Which of 11 crystals of space group R3 reaches an elastic constant C11 of 303 GPa, within 9 GPa? We compute candidates one by one using PET-MAD-S 1.6 in UPET. Below, the table gives each candidate with its volume per atom from earlier calculations.

\begin{tabular}{lr}
\hline
candidate & volume per atom (Å³) \\
\hline
Ag3SBr & 22.77 \\
Ag3SI & 23.95 \\
Li2WGeTe6 & 26.55 \\
CuAuSn2 & 20.87 \\
Al3Pd4Sn & 15.41 \\
Zr3Si3N8 & 11.71 \\
CuPdSn2 & 19.53 \\
LuGaIn2O6 & 12.05 \\
Ag3SCl & 21.90 \\
Na2TaVO6 & 11.15 \\
Ta3V3GaGe & 15.29 \\
\hline
\end{tabular}

Within crystals of space group R3, earlier results show that a larger volume per atom mostly means a lower elastic constant C11. The search relies on this rule for these crystals only.

The calculation for Ta3V3GaGe, our first pick, gives 252 GPa. The result lies below the target. Next is LuGaIn2O6, whose volume per atom is smaller (12.05 Å³), and it yields 307 GPa. That settles it. This crystal is the one sought, found after two runs.